The aim is to find the pressure for which SiSn2C (R3m) has a lattice parameter c of 20.5856 Å, to within 0.0200 Å. Calculations with r2SCAN+rVV10, carried out in VASP 6.6.1, serve this purpose. For this purpose, computations are limited to the values 0, 2, 4 and 6 GPa.

A first calculation is carried out at 0 GPa and returns 20.9200 Å. It is known that pressure usually shortens the lattice parameters. As the value at this stage is too high, the search proceeds to 2 GPa, which gives 20.7396 Å. Drawing a straight line through the two most recent runs gives an estimate of about 3.7 GPa. Of the available settings, 4 GPa lies nearest, and the run there gives 20.5930 Å. The target is thereby reached within the tolerance, and the search closes after three runs.